A crystal with a set longitudinal speed of sound, sought among crystals of space group Amm2

Which of 13 crystals of space group Amm2 has a longitudinal speed of sound of 3.80 km/s, to within 0.10 km/s? To answer this, the longitudinal speed of sound is calculated for one candidate at a time, with MACE-MPA-0 in MACE. Earlier calculations give the volume per atom for every candidate, as set out in the following table.

```
candidate      volume per atom (Å³)
KScZr2O6                     14.761
La3Rh3SnSb2                  23.273
ScZrAg5Hg                    19.317
Ni2Pd4Ge3                    14.349
Ba2TiPbO6                    15.285
Sc3Hf3FeTe2                  21.457
Ga2FeAg                      15.420
KHf2BiO6                     14.515
Co9Cu                        10.975
Ti3Ni5                       12.616
Zr3VCN3                      11.553
ZrHfCo4Si2Ge2                14.052
Al3BSb2As2                   23.496
```

Since earlier results for crystals of space group Amm2 show the longitudinal speed of sound mostly to be lower when the volume per atom is larger, the candidates are chosen with this in mind. The first candidate is ScZrAg5Hg, whose longitudinal speed of sound comes out as 3.54 km/s. Since the value falls short of the target, the next candidate should have a smaller volume per atom. This is Ga2FeAg, at 15.420 Å³, which yields 3.81 km/s. This crystal is therefore the one we were looking for, and no further candidates need checking.